### Searching among films that contain indium for a given ionisation energy

Our task is to find, among 11 films that contain indium, a crystal whose ionisation energy is 5.07 eV, within 0.04 eV. Each candidate is calculated in turn with PBEsol, using GPAW 26.7.0. The mean nearest-neighbour distance of each candidate is known from earlier calculations and is listed below.

```
candidate,crystal structure,film,mean nearest-neighbour distance (Å)
In3As2P(11-20),P3m1,8.5 Å,2.570
AlInO3(010),Cc,12.1 Å,1.813
In3SbP2(100),I-4m2,6.5 Å,2.589
InP(110),zinc blende,4.2 Å,2.480
AlGaInAs3(11-20),P3m1,4.1 Å,2.444
In3Sb2P(010),Imm2,13.4 Å,2.636
AlInP2(11-20),P3m1,6.0 Å,2.388
In2CS(11-20),P3m1,5.7 Å,2.235
ScAlIn2As4(11-20),P3m1,8.4 Å,2.538
In3SbAsP(010),Cm,4.4 Å,2.562
InAgS2(110),I-42d,6.2 Å,2.426
```

Earlier results for films that contain indium show that those with a larger mean nearest-neighbour distance mostly have a lower ionisation energy. We use this to guide the choice.

The search opens with In3SbP2(100). Its ionisation energy is 4.72 eV.

The value lies below the target. Moving to a smaller mean nearest-neighbour distance, we calculate AlGaInAs3(11-20), whose mean nearest-neighbour distance is 2.444 Å, and get 5.37 eV.

A straight line through the last two results puts the target at a mean nearest-neighbour distance of about 2.511 Å. Among the crystals left, ScAlIn2As4(11-20) comes nearest, with 2.538 Å, and it gives 5.21 eV.

This is too high, so we turn to a crystal with a larger mean nearest-neighbour distance: In3As2P(11-20), whose mean nearest-neighbour distance is 2.570 Å. It gives 5.02 eV.

We fall short of the target, so the next candidate is In3SbAsP(010), with a smaller mean nearest-neighbour distance of 2.562 Å. Its result is 5.08 eV.

This value is within the tolerance, so this crystal is the one we wanted.